I wanted to find the share of Cd replaced by Zn at which Cd5HgS6 (Pm) has a volume per atom of 22.183 Å³ (tolerance 0.200 Å³), so I ran LAMMPS 22 Jul 2025 with Stillinger-Weber at several settings. Any run I do has to be at one of 0, 20, 60, 80 and 100 %, as no other settings are possible.

I started at 80 % and got 21.491 Å³.
Since the value was too low and one run says nothing about the direction, I checked 100 % too and found 20.686 Å³.
From a linear estimate based on the last two results, the target should lie near 63 %. I ran the closest available setting, 60 %, and got 22.210 Å³.
That meets the target: at 60 % the value is 22.210 Å³. It took three runs in all.